We search among 9 films that contain barium for one with an ionisation energy of 3.70 eV within 0.04 eV, computing one candidate at a time with PBEsol in VASP. Earlier calculations give the band gap for every candidate, as the following table shows.

```
candidate         crystal structure                     film  band gap (eV)
BaO2(110)                    I4/mmm                   16.0 Å          2.096
Ba2SnO4(001)                      –  13 Å, Ba at the surface          2.479
Ba2ZrO4(100)                 I4/mmm                    6.3 Å          2.382
Ba2Ag2BiP(11-20)              P-6m2                    4.7 Å          0.630
BaTlSiH(11-20)                 P3m1                    9.0 Å          0.445
BaSrHf2O6(100)                I-42m                   11.6 Å          3.717
Ba2TlPCl2(11-20)              P-6m2                    4.4 Å          0.440
RbBa2PCl2(11-20)              P-6m2                    8.9 Å          0.939
BaSiN2(001)                    Cmce                   11.3 Å          2.066
```

Among films that contain barium, a larger band gap mostly goes with a higher ionisation energy, according to earlier results. We use this to pick the next candidate.

1. We begin with BaO2(110) and find 3.21 eV.
2. The result lies below the target. We move to a larger band gap and choose Ba2SnO4(001) (2.479 eV), which yields 3.78 eV.
3. Drawing a straight line through the last two results, we expect the target at a band gap of about 2.425 eV. The nearest candidate left is Ba2ZrO4(100) (2.382 eV), which yields 3.69 eV.

This crystal matches the target of 3.70 eV, and the search stops after three runs.